Here I determine, with PBEsol calculations in VASP, the biaxial strain in the (110) plane at which BaCaTi2O6 (Fm-3m) has a minimum direct gap of 1.631 eV within 0.010 eV. I can give results for 0, +1, +2 and +3 % only, since these are the settings at which runs are possible.

I start at +1 %, which gives 1.711 eV.

As the value is too high and one run leaves the direction open, my second run is at +2 %, with 1.631 eV. This falls within the tolerance, so I ended the search.